Calculations with PBE in GPAW 26.7.0 serve to find the shear strain between [100] and [001] that brings the mean nearest-neighbour distance of AlGaIn2As4 (Pmm2) to 2.537 Å, to within 0.001 Å. Calculations are available only at 0, +1.2, +2.4 and +3.6 %, so the answer must be chosen from these settings.

The first run, at 0 %, gives 2.545 Å.
The value from the first run, made at a limiting setting, exceeds the target. The search therefore continues on the only side left, where +1.2 % gives 2.541 Å.
A straight line through the two latest results gives about +2.4 % for the target. The nearest available setting, +2.4 %, yields 2.537 Å.
The target of 2.537 Å is thereby reached within the tolerance, after three runs in total.